At which strain along [110] under uniaxial stress does the volume per atom of AlAgTe2 (I-42d) come to 30.12 Å³, within 0.01 Å³? We answered this with PET-OMAD-S calculations in UPET. Only -1.6, -0.8, 0, +0.8 and +1.6 % are available as settings for the runs.

The run at 0 % gives 30.01 Å³. The current result is too low. Because stretching a crystal usually gives it more volume, the search moved to +0.8 %, which gave 30.08 Å³. A straight line through the last two runs points to about +1.26 %. The run at +1.6 %, the nearest setting, gives 30.14 Å³. +0.8 % and +1.6 % are adjacent settings, and the target of 30.12 Å³ falls between their results. Neither result lies within the tolerance. The search therefore ends without a match. The nearest result is 30.14 Å³, from +1.6 %. By linear interpolation, the target would be reached near +1.33 %.